### Which of the crystals that contain gallium meets a set minimum direct gap

Among 10 crystals that contain gallium, we look for a minimum direct gap of 0.780 eV within 0.070 eV. Candidates are run one after another with PBEsol+D3 in SIESTA. Prior to these calculations, each structure was relaxed using r2SCAN. The candidates and their known mean atomic masses are as follows.

```
candidate	mean atomic mass (u)
AlGa4P4N (R3m)	44.4
AlGa3As3P (Cm)	61.5
GaP (R-3m)	50.3
AlGa2Ag3S6 (P31c)	56.9
GaAgTe2 (I-42d)	108.2
InGaZnO4 (R3m)	44.8
AlGa2In3P6 (Pm)	58.1
GaSiCN (P3m1)	31.0
Ga8GeSnO16 (P-1)	38.7
MgGaInO4 (R3m)	39.0
```

For crystals that contain gallium, earlier results mostly pair a higher mean atomic mass with a smaller minimum direct gap. Candidates are picked with this in mind.

First up is InGaZnO4: 1.248 eV. Above target, so we choose a higher mean atomic mass. AlGa2In3P6 (58.1 u) gives 1.151 eV. With the result too high, we turn to AlGa3As3P, which has a higher mean atomic mass (61.5 u). Result: 1.040 eV. The value lies above the target. Next is GaAgTe2, whose mean atomic mass of 108.2 u is higher, and it gives 0.331 eV. Of all the crystals tried in four runs, AlGa3As3P came closest, at 1.040 eV. The results and the rule guiding the search point to a mean atomic mass between 61.5 u and 108.2 u for the wanted crystal, yet no untried candidate lies in that window, so the search stops without a match.